The aim is the biaxial strain in the (0001) plane giving TiS2 (CdI2 type) a minimum optical phonon frequency of 168.6 cm⁻¹, within 0.4 cm⁻¹, found by LDA calculations in SIESTA. The computed data cover only the settings 0, +0.5, +1 and +1.5 %.

A first calculation at 0 % yields 172.9 cm⁻¹. The next run uses +1 % and gives 165.9 cm⁻¹. It lies on the only remaining side, because the first run, at an extreme setting, was too high. A straight line through the last two runs reaches the target at about +0.61 %, and the nearest available setting, +0.5 %, gives 168.7 cm⁻¹. The result matches the target of 168.6 cm⁻¹ within the tolerance, so the search ends after three runs.